In this exercise we ask at which biaxial strain in the (001) plane the mean nearest-neighbour distance of GaAs (zinc blende) reaches 2.534 Å, within 0.002 Å. We answer it with PBE calculations in ABINIT 10.8.3. Keep in mind that results can be obtained for 0, +1.5, +3 and +4.5 % only, so those are the settings we can check.

As a starting point we take 0 %, which gives 2.488 Å. So far the result is too low. Here it helps that stretching a crystal usually moves its atoms apart. Following that, we move to +3 %, which gives 2.518 Å. Drawing a straight line through the last two points, we expect the target near +4.6 %. We run the closest setting, +4.5 %, and get 2.533 Å. The result falls within the tolerance, so the search is finished after three runs.